## Tuning the shear modulus of ZnO (rock salt) by share of Zn replaced by Mg

Using PBE in VASP, we search for the share of Zn replaced by Mg at which ZnO (rock salt) has a shear modulus of 61 GPa, to within 3 GPa. Calculations are available only at 0, 25, 50, 75 and 100 %.

We begin at 25 %, which gives 74 GPa. The value is too high. One run cannot indicate the direction, so we add a second run at 75 %, which gives 103 GPa. From the last two runs, a linear estimate puts the target at about 3 %. The closest available setting is 0 %, which gives 62 GPa. The result meets the target of 61 GPa within the tolerance, ending the search after three runs.